This search targets a transverse strain of 0.82 % (within 0.08 %) for Zr2Hf3N5 (R-3m) by varying the strain along [010] under uniaxial stress. All runs use LDA in SIESTA. I could only run calculations at -3, -1.5, +1.5 and +3 %, so the answer is restricted to these settings.

The initial run at +1.5 % gives a value of −0.41 %. At this point my result was too low. It is known that a crystal that is stretched in one direction usually shrinks across it, so the next setting I chose was −1.5 %, and it yielded 0.42 %. From a linear estimate based on the last two runs, I expect the target near −2.9 %. I run the closest available setting, −3 %, and obtain 0.86 %. The run at −3 % gives 0.86 % and thus meets the target. In total, I needed three runs.